The candidates are 10 crystals of space group P-3m1. The goal is a density of 5.17 g/cm³, within 0.20 g/cm³. We calculate the density of one candidate after another, with SevenNet-0 in SevenNet.

For every candidate, the mean atomic mass is already available:

| candidate | mean atomic mass (u) |
|---|---|
| Cs2RbSn3Br9 | 95.1 |
| Ti3CN2 | 30.6 |
| Zr2HfO6 | 50.8 |
| Co2IrSi6 | 53.2 |
| In3Ni2 | 92.4 |
| LaSc2BiO6 | 53.4 |
| Hf2SN2 | 83.4 |
| ZrGe3Sn2O9 | 46.0 |
| In6Au2Sn | 133.5 |
| In2Au3 | 164.1 |

Earlier results for crystals of space group P-3m1 help here. In these, the density is mostly higher when the mean atomic mass is higher.

We begin with Co2IrSi6 and get 6.39 g/cm³.

The value is too high. A lower mean atomic mass should help, so we try Ti3CN2 (30.6 u). It gives 5.19 g/cm³.

The result meets 5.17 g/cm³. This is the crystal we sought, found after two runs.